This search determines the shear strain between [11-20] and [1-100] that brings the minimum direct gap of Al3Ga2N5 (R3m) to 2.936 eV, within 0.009 eV. Calculations use LDA and are performed in SIESTA. Atomic positions and cell parameters were taken from a preceding PBEsol relaxation. Runs are available only at the following settings: 0, +1.5, +3 and +4.5 %.

The first run is made at +1.5 % and gives 2.998 eV.

Since the value exceeds the target and a single point gives no slope, a run at 0 % follows. Result: 3.053 eV.

Assuming a linear dependence between the last two runs gives +3.2 %. The closest setting available, +3 %, yields 2.936 eV.

The tolerance is met. No further runs are made.